### Selecting one of the crystals that contain tin by its formation energy

I looked for a crystal among 9 crystals that contain tin with a formation energy of −1.1799 eV/atom, within 0.0500 eV/atom, calculating the formation energy for one candidate at a time with r2SCAN+rVV10 in VASP 6.6.1. The following table lists the mean atomic mass of each candidate, which was known before the search.

| candidate | mean atomic mass (u) |
|---|---|
| SiSn2Pb (R3m) | 118 |
| MgZn2Sn3O6 (P4mm) | 51 |
| Sn4TeSe3 (Pm) | 105 |
| HfSnO3 (R-3) | 69 |
| PtSnS4 (P3m1) | 74 |
| SnSbBr (P3m1) | 107 |
| ZnCuSn2O4 (P4mm) | 54 |
| HfSnS4 (P3m1) | 71 |
| Hg4SnTeS4 (R3m) | 118 |

Earlier results for crystals that contain tin show that those with a higher mean atomic mass mostly have a higher formation energy. I used this to guide the choice of the next candidate.

The formation energy of Hg4SnTeS4, the first candidate, is −0.1766 eV/atom. The value is above the target. Moving to a lower mean atomic mass, I calculated PtSnS4, whose mean atomic mass is 74 u, and found −0.5450 eV/atom. Because this is too high, I picked ZnCuSn2O4 next, with a lower mean atomic mass (54 u). The calculation yields −1.1967 eV/atom. That is within the tolerance of the target, and I stopped the search at this crystal.